Adjusting strain along [1-100] under uniaxial stress to set the volume per atom of LaPt5 (P6/mmm)

The question is at which strain along [1-100] under uniaxial stress the volume per atom of LaPt5 (P6/mmm) equals 18.383 Å³, to within 0.010 Å³. It is answered by PET-OMAD-S calculations carried out in UPET. Runs are available only at the following settings: -1.6, -0.8, 0, +0.8 and +1.6 %.

The first run is made at 0 % and gives 18.439 Å³.

The current result is too high. It is known that stretching a crystal usually gives it more volume. Accordingly, -0.8 % is chosen next. Result: 18.389 Å³.

This is within the tolerance, and the search ends.